The question here is which biaxial strain in the (100) plane brings the band gap of In2SiGeO7 (Cm) to 2.29 eV, within 0.01 eV. We answer it with LDA calculations in CP2K. The atomic positions and cell shapes come from an earlier relaxation with PBEsol. The possible settings are -1.6, -0.8, 0, +0.8 and +1.6 %. Runs at other values are not an option.

The search opens at 0 %, with a result of 2.33 eV. It is too high so far, but one run alone cannot tell us which way to move. A second run at −0.8 % gives 2.35 eV.

On a straight line through the last two points, the target sits at about +1.60 %. The closest setting available is +1.6 %, with a result of 2.24 eV. A linear estimate from the last two runs points to about +0.51 %. The nearest setting we can use is +0.8 %, and it gives 2.29 eV. The run at +0.8 %, with 2.29 eV, meets the target, and the search ends after four runs.